Which biaxial strain in the (10-10) plane gives LaSb2As3 (P-6m2) a density of 6.572 g/cm³, within 0.009 g/cm³? Each run is an LDA calculation in CP2K 2026.2. The available settings are -0.75, 0, +0.75 and +1.5 %, and no runs can be made at other values.

Starting at 0 %, the result is 6.642 g/cm³. So far the result is too high. Because stretching a crystal usually lowers its density, the search moves to +1.5 %. The result there is 6.554 g/cm³. The target lies between the results at 0 % and +1.5 %, so the next run is at +0.75 %: 6.599 g/cm³. The search ends without a match. +0.75 % and +1.5 % are neighbours among the available settings, and their results bracket 6.572 g/cm³ without either falling within the tolerance. Closest is +1.5 %, with 6.554 g/cm³. Linear interpolation puts the target at about +1.20 %.